Using PBEsol in VASP, we search for the share of Sr replaced by Ca at which the transverse speed of sound of Sr2BrN (R-3m) equals 2.63 km/s within 0.04 km/s. Keep in mind that runs exist for 0, 25, 50, 75 and 100 % only.

The calculation at 75 % comes out at 3.01 km/s. The value lies above the target, and one run alone does not show the direction. So we also calculate at 100 % and get 3.28 km/s. A straight line through the last two runs reaches the target at about 40 %. The nearest available setting is 50 %, which gives 2.83 km/s. From a straight line through the last two points, the target should lie near 28 %. The closest setting we can use is 25 %, and there the result is 2.65 km/s. That meets the target of 2.63 km/s within the tolerance, and the search ends.